## Search of crystals of space group P3m1 for a target minimum optical phonon frequency

Which of 15 crystals of space group P3m1 has a minimum optical phonon frequency of 139.89 cm⁻¹ within 5.00 cm⁻¹? Candidates are calculated one at a time with PBE in GPAW. Candidate bulk moduli from earlier calculations are tabulated below.

```
candidate	bulk modulus (GPa)
ScAlAs2	58
ZnBeS2	79
Al2InSb2As	48
GaInAs2	54
ScAlGaN3	223
Al2BiAs	50
WSiC2	223
ZnCdHgS3	56
SiSnC2	158
InCuSe2	49
Al3BiSbP	52
Hg2TeSe	38
Ti3Pt3SiGe2	156
Cd3TeSeS	43
Hg3TeSeS	41
```

Within crystals of space group P3m1, earlier results link a higher bulk modulus to a higher minimum optical phonon frequency in most cases. The selection relies on this.

Candidate 1: InCuSe2. Result: 35.25 cm⁻¹. The result is below the target, so the next candidate has a higher bulk modulus: ScAlGaN3, at 223 GPa. It gives 142.59 cm⁻¹. The target of 139.89 cm⁻¹ is met by this crystal, and the search stops here.